Which of 12 crystals that contain oxygen has a volume per atom of 13.528 Å³, within 0.100 Å³? Candidates are calculated one at a time with PW91 using SIESTA. Each candidate has a known mean atomic mass. These values are listed here.

```
candidate          mean atomic mass (u)
KScNb2O6 (P4/mmm)                 36.59
NaLiTaNbO6 (R3)                   39.98
MgZn2CdO4 (Cm)                    41.43
YPO4 (I4_1/amd)                   30.65
SrLaFeO4 (Cmcm)                   49.48
CoPtSeO (R3m)                     87.25
ScZnAlO4 (R3m)                    28.76
Ca2TiSiO6 (Fm-3m)                 25.21
TaSbO5 (I4mm)                     54.67
Hf2TiNbO8 (Cm)                    52.15
ScBiO3 (R3c)                      60.39
Nb3WO8 (Pmmm)                     49.21
```

Earlier results for crystals that contain oxygen show a trend. Those with a higher mean atomic mass mostly have a larger volume per atom. This trend guides the choice of candidates.

1. The first crystal tried is MgZn2CdO4, with a volume per atom of 13.393 Å³.
2. The value falls short of the target. The search moves to a higher mean atomic mass. Nb3WO8 has 49.21 u and gives 11.820 Å³.
3. Nb3WO8 did not follow the tendency. Its result is further from the target. The mean atomic mass is not the whole story, and the search goes on. Since the value was too low, the next candidate had a higher mean atomic mass. This was TaSbO5, with a mean atomic mass of 54.67 u, and it gave 19.119 Å³.
4. A straight line through the last two results puts the target at a mean atomic mass of about 50.49 u. Of the crystals left, SrLaFeO4 comes nearest, with 49.48 u. It gives 13.538 Å³.

This crystal meets the target. No further candidates were checked.